**Searching crystals that contain rubidium for a chosen maximum zone-centre phonon frequency without LO shift**

Here we look for a crystal with a maximum zone-centre phonon frequency without LO shift of 388 cm⁻¹, within 10 cm⁻¹, among 12 crystals that contain rubidium. One candidate at a time is calculated with PET-MAD-S 1.6 using UPET.

From earlier calculations we already know the volume per atom of each candidate. The table lists them.

<table>
<tr><th>candidate</th><th>structure</th><th>volume per atom (Å³)</th></tr>
<tr><td>Cs4RbF5</td><td>C2/m</td><td>26.19</td></tr>
<tr><td>RbMg2TlF6</td><td>P4/mmm</td><td>13.43</td></tr>
<tr><td>CsRbSnI5Br</td><td>Imm2</td><td>42.89</td></tr>
<tr><td>RbLiAu2</td><td>P4/mmm</td><td>23.12</td></tr>
<tr><td>RbLiNb2Se6</td><td>R32</td><td>24.88</td></tr>
<tr><td>Rb2SnI4BrCl</td><td>I4mm</td><td>39.62</td></tr>
<tr><td>RbSrBi</td><td>Imm2</td><td>43.29</td></tr>
<tr><td>RbWP2F</td><td>P4/mmm</td><td>19.78</td></tr>
<tr><td>RbBr2F</td><td>P4/mmm</td><td>29.94</td></tr>
<tr><td>RbMg2AsS</td><td>I-4m2</td><td>30.42</td></tr>
<tr><td>Cs3RbCl4</td><td>Im-3m</td><td>34.48</td></tr>
<tr><td>Cs2Rb2BrCl3</td><td>P4mm</td><td>34.20</td></tr>
</table>

Earlier results for crystals that contain rubidium show that those with a larger volume per atom mostly have a lower maximum zone-centre phonon frequency without LO shift. We can use this to guide the choice.

Starting with Cs3RbCl4, the calculation yields 128 cm⁻¹. This is too low, so a crystal with a smaller volume per atom is taken next: RbWP2F, with 19.78 Å³. It gives 383 cm⁻¹. That does it: RbWP2F gives 383 cm⁻¹, within range of 388 cm⁻¹, after two runs.